**Tuning the in-plane stress of SnSiO4 (P2_1): a search over biaxial strain in the (100) plane**

To find the biaxial strain in the (100) plane giving SnSiO4 (P2_1) an in-plane stress of 0.35 GPa (tolerance 0.07 GPa), a series of MACE-MPA-0 calculations was carried out in MACE. Results can only be obtained for -1.6, -0.8, +0.8 and +1.6 %.

The search begins at +1.6 %, which gives 0.76 GPa. At this stage the result is too high. It is known that more stretching needs more tensile stress, so the search moved to -0.8 %, which gave -0.37 GPa. A linear estimate from the last two runs puts the target at roughly +0.73 %. The closest setting available is +0.8 %, and it gives 0.37 GPa. The result is within the tolerance, and no further runs are needed.